The aim is a crystal with an elastic constant C12 of 51 GPa, within 4 GPa, chosen from 12 crystals that contain silicon. Candidates are calculated one by one with PBEsol in SIESTA. I start from the formation energy of the candidates, which is known from earlier calculations:

```
candidate     structure  formation energy (eV/atom)
LiCuSi            P-62m                      -0.099
SiGeSn2            P3m1                       0.181
SiGe3             P-4m2                       0.012
Si9Sn             I-4m2                       0.061
WSi2             I4/mmm                      -0.451
SiGePb6O2        P4/mmm                      -0.155
Ge2SiN4          spinel                      -0.497
HfCoSi     half-Heusler                      -0.614
RuSi          CsCl type                      -0.702
Si11Sn            P-4m2                       0.053
VCoSi      half-Heusler                      -0.590
CaCuSi            P-62m                      -0.318
```

Among crystals that contain silicon, a higher formation energy has mostly gone with a lower elastic constant C12 in earlier results, so I let that steer the search.

Starting with Ge2SiN4, I get 165 GPa. Since the value lies above the target, I choose a crystal with a higher formation energy. This is Si9Sn (0.061 eV/atom), which gives 32 GPa. Drawing a straight line through the two latest points, I expect the target at a formation energy of about -0.019 eV/atom. I take SiGe3, at 0.012 eV/atom, the nearest one left, and obtain 23 GPa. The rule of thumb does not hold for SiGe3, whose result moved away from the target. Evidently the formation energy is not everything. The search goes on. Since the value lies below the target, I choose a crystal with a lower formation energy. This is SiGePb6O2 (-0.155 eV/atom), which gives 35 GPa. A straight line through the last two results puts the target at a formation energy of about -0.378 eV/atom. Of the crystals left, CaCuSi comes nearest, at -0.318 eV/atom, and it gives 49 GPa. This is near enough to 51 GPa, and I take this crystal as the one sought.